At what biaxial strain in the (001) plane does the strain normal to the plane of Fe5Ni2 (C2/m) come to 0.71 %, within 0.20 %? Calculations with PBE in VASP provide the answer. I could run the calculations only at the following settings: -2.4, -1.2, +1.2 and +2.4 %.

I began at -2.4 %, which gave 1.53 %. The last result was too high, and because a crystal that is stretched in a plane usually gets thinner across it, the following run used +1.2 %. It returned -0.80 %. A linear estimate from the last two results puts the target near -1.1 %. I used the closest available setting, -1.2 %, which gave 0.80 %. This is within the tolerance, so the search ended there after three runs.